Among 9 crystals that contain gallium, a crystal with an effective hole mass of 0.277 mₑ ± 0.008 mₑ is sought. Candidates are calculated one after another using GPAW at the RPBE level. These calculations start from structures relaxed with a different method, PBEsol. Earlier calculations provide the band gap for every candidate, as shown below.

| candidate | structure | band gap (eV) |
|---|---|---|
| Ga2InAsP2 | P3m1 | 0.872 |
| ScGaAs2 | P3m1 | 0.912 |
| AlGa3In4P8 | P3m1 | 1.050 |
| AlGa2In3As3P3 | Cm | 0.370 |
| AlGaInP3 | P3m1 | 1.283 |
| ScAlGa4In2Se12 | P1 | 0.726 |
| AlGa2P2N | Imm2 | 0.514 |
| ScGaSb2 | P3m1 | 0.528 |
| ScGaP2 | P3m1 | 1.125 |

In earlier results for crystals that contain gallium, the band gap and the effective hole mass mostly rise together: a larger band gap goes with a larger effective hole mass. This trend is used in selecting the next candidate.

AlGa2In3As3P3 was calculated first and yielded 0.122 mₑ. Being below the target, the result points to a larger band gap. For ScGaSb2 (band gap 0.528 eV), the calculation gave 0.167 mₑ. Joining the last two results by a straight line, the target corresponds to a band gap of approximately 0.914 eV. The calculation for ScGaAs2, the nearest remaining candidate at 0.912 eV, gave 0.219 mₑ. To bring the value up, the next pick had a larger band gap. It was AlGa3In4P8, whose band gap was 1.050 eV, and the result was 0.275 mₑ. This is within the tolerance of the target, so this crystal is the one sought, and the search was ended after four runs.